Finding a target electron affinity among films with (001) faces

The question was which of 9 films with (001) faces had an electron affinity of 3.9 eV, within 0.1 eV. It was answered by PW91 calculations in SIESTA 5.4.2, one candidate after another.

Values of the band gap were available from earlier calculations for all candidates. They are collected in the table below.

| candidate | crystal structure | film | band gap (eV) |
|---|---|---|---|
| ZnS2(001) | Pa-3 | 6.0 Å | 1.541 |
| GaN(001) | – | 8 Å, Ga at the surface | 0.156 |
| LuScO3(001) | – | 12 Å, O at the surface | 3.866 |
| BaO2(001) | I4/mmm | 6.9 Å | 2.621 |
| TiO2(001) | P4_2/mnm | 4.4 Å | 1.318 |
| Mg2ZnO3(001) | Immm | 13.6 Å | 1.475 |
| Lu2Sc2SeO5(001) | – | 12 Å, Se at the surface | 0.436 |
| MgO(001) | rock salt | 10.5 Å | 3.797 |
| Lu2Sc2SO5(001) | – | 12 Å, S at the surface | 1.594 |

Candidates were chosen using a trend seen in earlier results for films with (001) faces, where a larger band gap mostly came with a smaller electron affinity.

ZnS2(001) was taken as the first candidate. Its electron affinity was 3.7 eV. This was too low, so a crystal with a smaller band gap came next: TiO2(001), with a band gap of 1.318 eV. It gave 3.9 eV. This crystal satisfied the target within the tolerance, and no further candidates were checked.